Finding a crystal with a chosen band gap among crystals that contain oxygen

Search over 11 crystals that contain oxygen for a band gap of 2.98 eV, within 0.10 eV. One PBE+D3(BJ) calculation per candidate, run in GPAW.

Earlier calculations give the formation energy of each candidate:

| candidate | formation energy (eV/atom) |
|---|---|
| NiO2 (P6_3/mmc) | −0.66 |
| TiZnO3 (C2/m) | −2.28 |
| ZnSiO3 (C2/m) | −2.01 |
| CdCu2Sn3O6 (P4mm) | −0.88 |
| BaSrH3NO6 (P-6) | −1.63 |
| TiCdCl2O2 (Pmm2) | −1.89 |
| ZnSnO2 (Pmm2) | −1.15 |
| AlBiO3 (cubic perovskite) | −2.08 |
| SnO (Pmn2_1) | −1.26 |
| CdNiO4 (Amm2) | −0.29 |
| ZnBeO2 (P3m1) | −1.92 |

The choice of candidates follows a trend seen earlier for crystals that contain oxygen. Those with a higher formation energy mostly have a smaller band gap.

Run 1, ZnBeO2: 2.18 eV. Too low, so a crystal with a lower formation energy is next: TiZnO3 (formation energy −2.28 eV/atom). It gives 2.94 eV. This crystal matches the target within the tolerance, which ends the search after two runs.